Target for this series: a volume per atom of 13.551 Å³ for InCuO2 (R-3m), within 0.020 Å³, by adjusting the biaxial strain in the (10-10) plane. Calculations are done with PET-MAD-S 1.6 in UPET 0.3.1. The accessible settings are limited to -1.6, -0.8, 0, +0.8 and +1.6 %, and the answer is therefore confined to these values.

Starting at 0 %, the calculation yielded 13.653 Å³. The present result is too high, and because stretching a crystal usually gives it more volume, the appropriate side of the range is clear. The next run, at -0.8 %, returned 13.551 Å³. The target is thus met within the tolerance, and the search concludes.